**C-axis product of resistivity and mean free path among crystals that contain indium**

The question was which of 11 crystals that contain indium had a c-axis product of resistivity and mean free path of 19.6 ×10⁻¹⁶ Ω m², within 0.5 ×10⁻¹⁶ Ω m². The c-axis product of resistivity and mean free path was calculated for one candidate at a time with PBEsol in VASP. The following table lists the Fermi velocity of every candidate, as obtained in earlier calculations.

```
candidate         mean Fermi velocity (×10⁵ m/s)
InNiAu2 (I-4m2)                              6.6
InCuAg2 (P4/mmm)                            11.5
InCuPd2 (I4/mmm)                            10.2
Zr3In (I4/mmm)                               3.1
InHg (R-3m)                                 12.8
GaInP2 (R-3m)                                7.1
Ga2InCu (P4/mmm)                            12.1
ZrIn (P4/nmm)                                3.2
InMo3 (P4/mmm)                               3.3
In2SbP (R-3m)                                8.1
In2CuAg (P-3m1)                             10.4
```

For crystals that contain indium, earlier results indicated that the c-axis product of resistivity and mean free path was mostly smaller where the Fermi velocity was higher. This rule guided the search.

The calculation for Ga2InCu, the starting candidate, gave 5.7 ×10⁻¹⁶ Ω m².

To raise the value, Zr3In was calculated next, its Fermi velocity being 3.1 ×10⁵ m/s and thus lower. The result was 20.5 ×10⁻¹⁶ Ω m².

A linear estimate from the last two results placed the target near a Fermi velocity of 3.6 ×10⁵ m/s. The closest candidate left was InMo3, with 3.3 ×10⁵ m/s, which gave 19.9 ×10⁻¹⁶ Ω m².

The search ended here, since this was the crystal that had been sought.